Finding a crystal with the right net spin moment per atom among films with (101) faces

Here there are 12 films with (101) faces, and the goal is the one whose net spin moment per atom comes to 0.930 μB, within 0.050 μB. Each candidate is calculated separately with PBE, using GPAW.

From earlier calculations we already know the mean nearest-neighbour distance of each candidate, which is listed here:

```
candidate      crystal structure                    film  mean nearest-neighbour distance (Å)
LaCo2As2(101)             I4/mmm                   3.8 Å                               2.4108
CrSb2(101)                I4/mcm                  10.8 Å                               2.7471
Ga2NiSe4(101)              I-42m                  14.8 Å                               2.3820
CaCo2As2(101)             I4/mmm                  11.2 Å                               2.4217
CsMn2P2(101)              I4/mmm                   7.4 Å                               2.5143
MnGa(101)                 P4/mmm                  13.1 Å                               2.6341
SrCo2As2(101)             I4/mmm                   3.8 Å                               2.4426
Co2B(101)                 I4/mcm                   8.1 Å                               2.0678
KFe2As2(101)              I4/mmm                   7.2 Å                               2.5251
LaMn2Si2(101)             I4/mmm                   7.5 Å                               2.4751
Mn2AlGa(101)                   –  9 Å, Al at the surface                               2.6228
Mn2GaSn(101)                   –  9 Å, Sn at the surface                               2.6155
```

Earlier results for films with (101) faces show that a larger mean nearest-neighbour distance mostly goes with a larger net spin moment per atom, and we use that to pick the next candidate. The first calculation is for Mn2AlGa(101), and the result is 1.354 μB. The result is too high, so a crystal with a smaller mean nearest-neighbour distance comes next: LaMn2Si2(101), with a mean nearest-neighbour distance of 2.4751 Å. It gives 0.907 μB. With that result, close to 0.930 μB, this crystal is the one the search was looking for.